### Search among crystals of space group Amm2 that contain carbon for a target Young's modulus

The aim is to find, among 13 crystals of space group Amm2 that contain carbon, one with a Young's modulus of 199.0 GPa ± 10.0 GPa. Candidates are calculated one by one with PET-MAD-S 1.6 in UPET 0.3.1. Earlier calculations give the formation energy for each candidate. These values are listed below.

| candidate | formation energy (eV/atom) |
|---|---|
| Nb6Si2CN3 | -0.555 |
| Nb3V2CN4 | -1.139 |
| Ge7C | 0.404 |
| LiBC5 | -0.216 |
| Ta2NbCN2 | -1.019 |
| Nb6SiC2N3 | -0.715 |
| Ta2VCN2 | -0.980 |
| Hf3Nb5C8 | -0.871 |
| TaNbVCN2 | -0.916 |
| Ta2Nb3C2N3 | -1.013 |
| Ta2MoCN2 | -0.809 |
| TiTa2CN2 | -1.117 |
| NbV2CN2 | -0.815 |

The choice is guided by earlier results for crystals of space group Amm2 that contain carbon. In these, the Young's modulus is mostly lower where the formation energy is higher. First candidate: TiTa2CN2. Result: 394.1 GPa. The result exceeds the target. We move to Nb6Si2CN3, with a higher formation energy of -0.555 eV/atom, and get 240.8 GPa. The value is above the target, so we pick a higher formation energy. LiBC5 has -0.216 eV/atom and gives 229.8 GPa. Too high. Next is Ge7C, whose formation energy is higher at 0.404 eV/atom. The result is 104.2 GPa. The search stopped after four runs. According to the results and the search rule, the wanted formation energy lies between -0.216 eV/atom and 0.404 eV/atom. No untried candidate has a formation energy in this range. The closest result was 229.8 GPa, for LiBC5.